Sought is the strain along [001] under uniaxial stress at which B2PN (P-4m2) has a transverse strain of −0.19 % (within 0.02 %). Calculations with LDA in SIESTA 5.4.2 are used for this. Only the settings -1, -0.5, +0.5 and +1 % can be used for the runs.

The search is started at +0.5 %, where −0.10 % results. It is known that a crystal that is stretched in one direction usually shrinks across it. With the current value too high, the search was therefore moved to +1 %, which gave −0.20 %. Since the tolerance is satisfied, the search stops at this point, after two runs.